# Finding the share of Te replaced by S that gives CdTe (zinc blende) a chosen maximum zone-centre vibration frequency

The task is to find the share of Te replaced by S that brings the maximum zone-centre vibration frequency of CdTe (zinc blende) to 274.8 cm⁻¹, within 6.0 cm⁻¹. Each run is a PET-OMAD-S calculation in UPET. Only the settings 0, 25, 50, 75 and 100 % are open to us.

The search starts at 50 %, which gives 252.3 cm⁻¹. Too low so far. We cannot yet tell which way to move. The second run, at 75 %, yields 264.4 cm⁻¹. The last two runs define a straight line. That line hits the target at roughly 96 %. The run at 100 %, the nearest setting, gives 279.0 cm⁻¹. This falls within the tolerance. No further runs are needed.